## Thickness of a film with (001) faces needed for a given minimum direct gap of MgTa2O6 (P4_2/mnm)

The question is at which thickness of a film with (001) faces the minimum direct gap of MgTa2O6 (P4_2/mnm) reaches 4.710 eV, within 0.007 eV. Calculations with HSE06@PBE in GPAW 26.7.0 answer it. The input structures had been relaxed with PBEsol. Runs are available only at 4.6, 9.2, 13.8 and 18.4 Å.

The search starts at 13.8 Å. The result is 4.692 eV.

This is too low. One run does not show which way to go, so a second run is made at 18.4 Å. It gives 4.709 eV.

The search finished after two runs. The last result is within the tolerance.